Using GPAW and PW91, a series of runs was performed on GeSnO4 (I-4m2) to locate the biaxial strain in the (100) plane at which its minimum direct gap equals 2.5 eV within 0.1 eV. Before these calculations, all structures were relaxed with PBEsol. The setting may take the values -4.5, -3, -1.5 and 0 % and no others.

A first calculation at 0 % gives a value of 1.9 eV. With the first run at the outermost setting and its value too low, only settings on the opposite side are left to consider. The next run, at -3 %, gives 2.3 eV. A straight line through the last two runs reaches the target at about -4.5 %. The nearest available setting, -4.5 %, gives 2.5 eV. The tolerance is satisfied with this run, which concludes the search after three runs.